## Search over strain along [0001] under uniaxial stress for the band gap of Mg8SeS7 (P3m1)

At which strain along [0001] under uniaxial stress does Mg8SeS7 (P3m1) have a band gap of 3.410 eV, within 0.007 eV? To be answered by r2SCAN calculations in VASP 6.6.1. Geometry from a prior relaxation with PBEsol. Runs are available only at -1, -0.5, 0, +0.5 and +1 %.

At 0 %: 3.448 eV. To see which way to go from a value that is too high, run at +0.5 %. It gives 3.412 eV. That meets the tolerance. No further runs needed.